You want to know which of 12 crystals of four elements comes to an effective hole mass of 0.320 mₑ, give or take 0.070 mₑ. I work through them one at a time with rev-vdW-DF2 in VASP.

From earlier calculations, the candidates have the following values of minimum direct gap.

```
candidate    structure  minimum direct gap (eV)
MgHfGe2O5         P3m1                      1.0
YGe2SbTe5         P3m1                      0.5
Ag2PbPI           P3m1                      0.7
MgPb5Se2S4        Amm2                      0.9
NaInBrCl          Amm2                      1.9
WMoSeS3            R3m                      1.1
LiBiNF            P3m1                      1.6
Al2B2AsN3        P-6m2                      0.6
GeBiSbTe4          R3m                      0.4
W3MoSe3S5           Pm                      1.3
WSiP2O8             Pm                      1.3
Ga3In3Se4S2         Cm                      0.5
```

The choice follows a trend from earlier results for crystals of four elements: a larger minimum direct gap mostly comes with a larger effective hole mass.

My first calculation is for Ga3In3Se4S2 and gives 0.196 mₑ.

Since the result lies below the target, I pick Ag2PbPI, whose minimum direct gap is larger at 0.7 eV. It gives 0.333 mₑ.

It falls within the tolerance, so this crystal is the one, found after two runs.